We searched for the share of Co replaced by Ni at which the maximum atomic spin moment of GdCo5 (P6/mmm) equals 6.75 μB to within 0.01 μB. All runs used PBEsol as implemented in VASP 6.6.1. Only the settings 0, 40, 60, 80 and 100 % can be computed.

We started at 40 % and obtained 6.67 μB.

The value was too low, but one run cannot show the direction. We therefore ran a second calculation at 0 % and obtained 6.65 μB.

The direction of the last step was wrong. A run on the other side, at 80 %, gave 6.72 μB.

The last run approached the target but did not reach it. The next run, further along at 100 %, yielded 6.75 μB.

This meets the tolerance. In total, the search required four runs.